For HfGe2N4 (R3m), I look for the share of Ge replaced by Si that brings the lattice parameter c to 14.52 Å, with a tolerance of 0.03 Å. Each run is a SevenNet-l3i5 calculation in SevenNet 0.13.0. The settings at which I am able to carry out runs are 0, 25, 75 and 100 %.

The first run, at 0 %, gives 15.10 Å. At the extreme setting I started from, the result was too high. With just one direction left open, 75 % is next, and it gives 14.64 Å. A straight line through the last two runs reaches the target at about 95 %. The nearest setting available is 100 %, which gives 14.53 Å. This result, 14.53 Å at 100 %, is within the tolerance, so the search ends after three runs.

I collect every run described above in the following table, in the order in which they were made.

| share replaced (%) | c (Å) |
|---|---|
| 0 | 15.10 |
| 75 | 14.64 |
| 100 | 14.53 |